One at a time, candidates from 12 crystals of space group Cmcm are calculated with PET-MAD-S 1.6 in UPET 0.3.1 until one shows a mean nearest-neighbour distance of 2.53 Å, within 0.04 Å.

The candidates and their known mean atomic masses are as follows.

| candidate | mean atomic mass (u) |
|---|---|
| MgTi2O5 | 25.00 |
| SrCaTi2O6 | 31.94 |
| TiAl2N3 | 23.98 |
| Al2Ga | 41.23 |
| HfSi | 103.29 |
| BaGe | 104.98 |
| InSb | 118.29 |
| InCu2N | 63.98 |
| AuI | 161.94 |
| Pb2O3 | 92.48 |
| InPb2N | 135.81 |
| ZrSnH3 | 42.59 |

The choice of candidates rests on earlier results for crystals of space group Cmcm: in these, a higher mean atomic mass usually comes with a larger mean nearest-neighbour distance.

ZrSnH3 is taken first, with a result of 1.97 Å.

Since the value is too low, BaGe is chosen next for its higher mean atomic mass of 104.98 u. It yields 3.06 Å.

A straight line through the last two results puts the target at a mean atomic mass of about 74.64 u. Among the crystals left, InCu2N comes nearest, with 63.98 u, and it gives 2.08 Å.

A linear estimate from the last two results places the target near a mean atomic mass of 82.81 u. The closest remaining candidate is Pb2O3, at 92.48 u, which yields 2.24 Å.

To raise the value, a crystal with a higher mean atomic mass is needed. HfSi, with 103.29 u, gives 2.69 Å.

Across five runs, the search narrowed the mean atomic mass of the wanted crystal to the interval from 92.48 u to 103.29 u, as the results and the guiding rule require. The candidate list holds no untried crystal in that interval, and the search ends without a result. The closest value obtained was that of HfSi, 2.69 Å.